Question: at which pressure does the lattice parameter c of Ni2Ge (P6_3/mmc) reach 4.9771 Å, within 0.0030 Å? Calculations with r2SCAN in VASP 6.6.1 answer it. Runs can be made only at 0, 1.5, 3, 4.5 and 6 GPa. Settings in between cannot be run.

First run: 4.5 GPa, giving 4.9893 Å.

Because pressure usually shortens the lattice parameters and the current value is too high, the next setting to try is 6 GPa. This yields 4.9751 Å.

The tolerance is met. The search stops here.